This search looks for the pressure at which Ba2TaBiO6 (P4/mmm) has a lattice parameter c of 8.322 Å, within 0.020 Å. Each run uses CHGNet 0.3.0 in the chgnet package. Runs are available only at 0, 4, 8 and 16 GPa.

The first run, at 0 GPa, gives 8.763 Å. So far the result is too high. Because pressure usually shortens the lattice parameters, the search moved to 4 GPa. That run gave 8.637 Å.

A straight line through the last two runs reaches the target at about 14.0 GPa. The nearest available setting is 16 GPa. It gives 8.334 Å. This is within the tolerance of the target, so the search stops.